**Search over biaxial strain in the (001) plane for the target net spin moment per atom of MnFeCo2Ni (Fmm2)**

The aim here is to find the biaxial strain in the (001) plane at which MnFeCo2Ni (Fmm2) has a net spin moment per atom of 1.31 μB, to within 0.01 μB. The runs were done with vdW-DF2 in VASP. The geometries used here come from an earlier relaxation with PBEsol, not with the method that produced the tabulated values. Calculations are available only at the following settings: -2.4, -1.2, 0, +1.2 and +2.4 %.

At +1.2 %, the starting point, the result is 1.37 μB.

Too high so far, and one point is not enough to choose a direction. The second run, at −1.2 %, gives 1.31 μB. At −1.2 % the result is 1.31 μB, close enough to 1.31 μB. The search took two runs.